The biaxial strain in the (111) plane at which the volume per atom of BaSrTi2O6 (Fm-3m) attains 12.85 Å³, to within 0.03 Å³, is to be determined. For this purpose, calculations are carried out with rigid-ion Morse using LAMMPS 22 Jul 2025. The settings open to calculation are restricted to 0, +1, +2 and +3 %.

A first calculation is made at 0 %, giving 12.46 Å³.

The value obtained so far is too low. Since stretching a crystal usually gives it more volume, the next run is made at +1 %, which gives 12.65 Å³.

A straight line through the last two runs reaches the target at about +2.1 %. The nearest available setting is +2 %, which gives 12.85 Å³.

The tolerance is thereby met, and no further runs are needed.